# Choosing one of the crystals with the rock-salt structure that contain oxygen by its Fermi velocity

In this part I wanted to find out which of 9 crystals with the rock-salt structure that contain oxygen has a Fermi velocity of 5.411 ×10⁵ m/s, within 0.200 ×10⁵ m/s. I calculated the Fermi velocity for one candidate at a time with PBEsol in FLEUR. Before these calculations, I had relaxed the crystal structures with PBE. For every candidate the mean atomic mass was known beforehand, as shown in the table.

| candidate | mean atomic mass (u) |
|---|---|
| CuO | 39.8 |
| NdO | 80.1 |
| LaO | 77.5 |
| TbO | 87.5 |
| CoO | 37.5 |
| EuO | 84.0 |
| SmO | 83.2 |
| YO | 52.5 |
| TiO | 31.9 |

Since earlier results for crystals with the rock-salt structure that contain oxygen show that a higher mean atomic mass mostly means a lower Fermi velocity, I used the mean atomic mass to decide where to look next. I started with NdO, which gave 0.769 ×10⁵ m/s. This was too low, so I chose a crystal with a lower mean atomic mass next: CuO, whose mean atomic mass is 39.8 u. It gave 4.589 ×10⁵ m/s. To bring the result up, I went to TiO, which has a lower mean atomic mass (31.9 u). Its result was 5.394 ×10⁵ m/s. This crystal is the one I was looking for, so the search ended there.